Using r2SCAN in the unnamed code, I looked for the pressure at which the mean nearest-neighbour distance of Ti2NiPdSi4 (Pm) equals 2.3890 Å to within 0.0008 Å. I could only run the calculations at 0, 1.5, 3 and 4.5 GPa, so the answer has to come from those settings.

My first run, at 0 GPa, gives 2.4060 Å. So far the value was too high. It is well established that pressure usually brings the atoms closer together, so the next setting to try was 3 GPa, and it gave 2.3946 Å. Drawing a straight line through the last two results, I expect the target near 4.5 GPa. I ran the closest available setting, 4.5 GPa, and got 2.3893 Å. Since this is within the tolerance, there was no need for another run.